This search examines 11 bismuth-doped crystals for a maximum gap near the Fermi level of 0.875 eV, with a tolerance of 0.060 eV. Each candidate is calculated individually with r2SCAN, using the unnamed plane-wave code.

Values of the distance to the site's neighbours from earlier calculations are listed below for all candidates.

```
candidate   crystal structure                             defect  mean distance to neighbours (Å)
Ga2Se3                     Cc         Bi-doped, cell of 50 atoms                            2.705
Zn5Se2S3                I-4m2         Bi-doped, cell of 50 atoms                            2.760
TaNO                     C2/m         Bi-doped, cell of 48 atoms                            2.193
CaF2                 fluorite         Bi-doped, cell of 24 atoms                            2.505
Hf2CN4                  P-3m1         Bi-doped, cell of 28 atoms                            2.234
Pb7Se2S5                  P-1         Bi-doped, cell of 28 atoms                            2.908
CdCu2GeS4              Pmn2_1         Bi-doped, cell of 32 atoms                            2.622
Sr2SnO4                  Cmce         Bi-doped, cell of 28 atoms                            2.196
AlGa5As3P3                 Pm         Bi-doped, cell of 24 atoms                            2.609
Sb2Te3                      –  Bi-doped, sheet, cell of 35 atoms                            3.002
MgPbTeSe                  R3m         Bi-doped, cell of 28 atoms                            3.140
```

Among bismuth-doped crystals, a larger distance to the site's neighbours has in earlier results mostly gone with a smaller maximum gap near the Fermi level, and the selection is guided accordingly.

Bi-doped MgPbTeSe is calculated first. Its maximum gap near the Fermi level is 0.770 eV. The value is below the target. A smaller distance to the site's neighbours is therefore sought, and Bi-doped Sb2Te3 (3.002 Å) is calculated next, giving 0.841 eV. This result matches the target within the tolerance, so the crystal is the one being looked for. The search required two runs.